Locating a wanted electron affinity among films that contain phosphorus

To find an electron affinity of 3.76 eV, within 0.05 eV, among 14 films that contain phosphorus, we evaluate the candidates one at a time with PBEsol+D3(BJ) in GPAW 26.7.0. The structures we use had previously been relaxed with a different method, PBEsol.

For each candidate, earlier calculations already provide the band gap. The following table summarises these values.

| candidate | crystal structure | film | band gap (eV) |
|---|---|---|---|
| Ga2AsP(11-20) | P3m1 | 5.9 Å | 0.88 |
| AlGa2P3(100) | I-4m2 | 7.7 Å | 1.23 |
| In20Sb2As3P15(11-20) | – | 10 Å, Sb at the surface | 0.92 |
| AlGaSbP(11-20) | P3m1 | 12.3 Å | 0.69 |
| AlGaPN(11-20) | P3m1 | 3.5 Å | 2.50 |
| LiZnP(110) | – | 8 Å, Li at the surface | 1.28 |
| In3SbAsP(010) | Imm2 | 4.4 Å | 1.04 |
| Sr2InPO6(110) | Fm-3m | 10.9 Å | 0.28 |
| AlIn2SbP2(100) | Imm2 | 10.5 Å | 0.65 |
| GaIn4P5(100) | Imm2 | 8.2 Å | 1.23 |
| Ga2PN(11-20) | P3m1 | 7.0 Å | 1.12 |
| Al2GaAsP2(010) | Imm2 | 17.6 Å | 0.87 |
| Al2PN(11-20) | R3m | 3.4 Å | 2.66 |
| Ga3Sb2P(10-10) | – | 11 Å, P at the surface | 0.43 |

For films that contain phosphorus, earlier results link a larger band gap to a smaller electron affinity in most cases, and the search relies on this link.

1. First in line is Ga2AsP(11-20), with a calculated electron affinity of 4.54 eV.
2. Since the value is too high, the search moves to LiZnP(110), whose band gap is larger at 1.28 eV. Its result is 2.77 eV.
3. The last two results, joined by a straight line, reach the target at a band gap of about 1.06 eV. Next comes In3SbAsP(010), the closest left at 1.04 eV, which gives 3.68 eV.
4. A straight line through the last two results puts the target at a band gap of about 1.02 eV. Of the candidates left, In20Sb2As3P15(11-20) comes nearest with 0.92 eV, and it gives 4.04 eV.

After four runs, the search ends without a match. The results so far and the guiding rule place the wanted crystal at a band gap between 0.92 eV and 1.04 eV, yet none of the untried candidates falls in that range. The closest result belongs to In3SbAsP(010), at 3.68 eV.